Screening crystals that contain tin by band gap

Calculations in GPAW with HSE06@PBE give the band gap of one candidate at a time. The search covers 11 crystals that contain tin. The target is 3.36 eV, within 0.10 eV. Each crystal structure was first relaxed with PBE, then used in these calculations. The table lists the known mean atomic mass of each candidate:

```
candidate                   mean atomic mass (u)
GeSnN2 (Ima2)                               54.8
Hf3SnO8 (P4/mmm)                            65.2
RbSnBr3 (cubic perovskite)                  88.8
GeSnO4 (I4_1/a)                             42.6
Ca2HfSnO6 (I4/m)                            47.3
SnF2 (fluorite)                             52.2
Si2SnC3 (Imm2)                              35.2
SnCO4 (P2_1)                                32.5
LiLaSn2O6 (Fm-3m)                           47.9
Li2SnPbI6 (P4/m)                           110.1
Si2SnCO8 (C2)                               26.2
```

We can use a trend here. Earlier results for crystals that contain tin show that the band gap is mostly smaller where the mean atomic mass is higher. This points to the next candidate.

The search begins with Hf3SnO8. It gives 3.09 eV.

Too low. We move to a lower mean atomic mass and pick GeSnN2 (54.8 u). The result is 1.30 eV.

For GeSnN2, the value went the wrong way. So mean atomic mass alone does not decide the result. We continue. A candidate with a lower mean atomic mass was needed because the result was too low. Si2SnCO8, with 26.2 u, gave 4.78 eV.

Linear estimate: mean atomic mass near 37.9 u. Of the remaining crystals, Si2SnC3 is closest (35.2 u). The calculation gives 1.91 eV.

Draw a straight line through the last two results. It reaches the target near a mean atomic mass of 30.7 u. The closest remaining candidate is SnCO4 (32.5 u), which gives 3.32 eV.

It meets the tolerance. This crystal is the answer, found after five runs.